Which of the crystals that contain beryllium has the band gap I want?

Among 10 crystals that contain beryllium I want to find one with a band gap of 4.42 eV, within 0.20 eV. The band gap is computed with AM05 in SIESTA for one candidate after another.

Earlier calculations give me the formation energy for each candidate, as follows.

| candidate | formation energy (eV/atom) |
|---|---|
| MgBeO2 (P3m1) | -2.5098 |
| BeNiO2 (P3m1) | -1.5748 |
| BeCdO2 (P3m1) | -1.5982 |
| Ca3BeF8 (Cmmm) | -3.5665 |
| NaBeAs (half-Heusler) | -0.0282 |
| ZnBeO2 (P3m1) | -1.9926 |
| ZnBe3SO3 (Pm) | -1.8460 |
| BeCd3Te2Se2 (P3m1) | -0.3074 |
| NaBeAs (P6_3/mmc) | -0.3336 |
| Be2TeS (P-4m2) | -0.5152 |

Earlier results for crystals that contain beryllium show that those with a higher formation energy mostly have a smaller band gap. I use this to guide my choice.

1. I start with Ca3BeF8, whose band gap comes out at 5.90 eV.
2. That is too high, so I turn to a crystal with a higher formation energy: MgBeO2, at -2.5098 eV/atom. It gives 4.36 eV.

The result lies within the tolerance of the target, which makes this the crystal I wanted.